## Matching a required transverse speed of sound within a set of crystals of three elements

The task was to find which of 11 crystals of three elements has a transverse speed of sound of 3.766 km/s, within 0.090 km/s. The transverse speed of sound was calculated for one candidate at a time with PET-OMAD-S in UPET.

Values of volume per atom for all candidates, taken from previous calculations, were as follows.

```
candidate          volume per atom (Å³)
Ti3Mo3Si4 (Amm2)                 14.318
TaSi5Ge6 (C2)                    22.018
NbAl2Ru3 (P4/mmm)                13.975
ZrInCu2 (Heusler)                15.948
PtAsN (P2_13)                    13.213
GaMo6As (Pm-3)                   14.783
Ag2W3O9 (P-3m1)                  12.381
MgWS4 (P2/c)                     20.041
Al5In2P7 (R3m)                   21.789
CdBi2S4 (I-42d)                  25.736
YSc2N3 (C2/m)                    12.188
```

Among crystals of three elements, earlier data showed volume per atom and transverse speed of sound mostly moving in opposite directions: a larger volume per atom usually meant a lower transverse speed of sound. Candidates were picked accordingly.

1. The initial candidate, YSc2N3, yielded a transverse speed of sound of 5.316 km/s.
2. Too high. The next candidate, MgWS4, had a larger volume per atom (20.041 Å³) and gave 2.022 km/s.
3. The last two results, joined by a straight line, indicated a volume per atom of roughly 15.883 Å³. The next candidate was ZrInCu2 (15.948 Å³), giving 2.320 km/s.
4. Too low. The next candidate, Ag2W3O9, had a smaller volume per atom (12.381 Å³) and gave 3.298 km/s.

Result: no crystal found. The rule used for the search, together with the results obtained, indicated a volume per atom between 12.188 Å³ and 12.381 Å³. None of the candidates not yet tried lay within those limits. The closest was Ag2W3O9, at 3.298 km/s. In total, four runs were made.